For YScAlN3 (P3m1), the task is to find the biaxial strain in the (10-10) plane at which the density equals 5.15 g/cm³ to within 0.01 g/cm³. The runs below are PBEsol calculations done in VASP. The set of allowed settings is limited to -2.4, -1.6, -0.8 and 0 %.

As a starting point, we take -1.6 %. The result is 5.10 g/cm³.

We know that stretching a crystal usually lowers its density. With the current value too low, this points to -2.4 % as the next setting, which gives 5.15 g/cm³. This meets the tolerance, and the search finishes.